The biaxial strain in the plane normal to [111] at which the shortest interatomic distance of CsSnI3 (cubic perovskite) comes to 3.065 Å, within 0.001 Å, is sought. Calculations were performed with PBEsol in the unnamed plane-wave code. No settings other than 0, +1, +1.5, +2 and +2.5 % were considered in the calculations.

At +1 %, the first run yields 3.073 Å. The next run used 0 %, which gave 3.065 Å. This setting was chosen on the side indicated by physics, since stretching a crystal usually moves its atoms apart and the preceding value was too high. The target 3.065 Å is thereby reached within the tolerance, and no further runs were made.